Candidates from a set of 15 crystals of three elements are calculated one at a time with HSE06@PBE in GPAW 26.7.0, until one shows a minimum direct gap of 5.2 eV within 0.1 eV. We use crystal structures that were previously relaxed with r2SCAN+D3(BJ). The following table gives the mean atomic mass of each candidate, available before the search.

```json
[
  {"candidate": "Ga6Se5S (Cm)", "mean atomic mass (u)": 70},
  {"candidate": "ZnSn5O6 (Pm)", "mean atomic mass (u)": 63},
  {"candidate": "Al2SeS (P3m1)", "mean atomic mass (u)": 41},
  {"candidate": "MoSeS (C2/m)", "mean atomic mass (u)": 69},
  {"candidate": "Al8Se5S3 (P3m1)", "mean atomic mass (u)": 44},
  {"candidate": "GeSn2Se6 (C2/m)", "mean atomic mass (u)": 87},
  {"candidate": "GaInS2 (P-3m1)", "mean atomic mass (u)": 62},
  {"candidate": "W2SeS3 (P2/m)", "mean atomic mass (u)": 90},
  {"candidate": "AuAsF4 (Cmmm)", "mean atomic mass (u)": 58},
  {"candidate": "MoTeS (P6_3mc)", "mean atomic mass (u)": 85},
  {"candidate": "BiSeI (Pnma)", "mean atomic mass (u)": 138},
  {"candidate": "Hg3SO6 (P3_121)", "mean atomic mass (u)": 73},
  {"candidate": "AlB7N8 (Fmm2)", "mean atomic mass (u)": 13},
  {"candidate": "GaIn3S4 (Pm)", "mean atomic mass (u)": 68},
  {"candidate": "GaIn2Se3 (P1)", "mean atomic mass (u)": 89}
]
```

We rely on earlier results for crystals of three elements, in which a higher mean atomic mass mostly accompanies a smaller minimum direct gap, to select among the candidates.

Starting with GaIn2Se3, we find a minimum direct gap of 1.2 eV. This is too low, so we turn to a crystal with a lower mean atomic mass: AlB7N8, with 13 u, gives 5.1 eV. The result identifies this crystal as the one sought.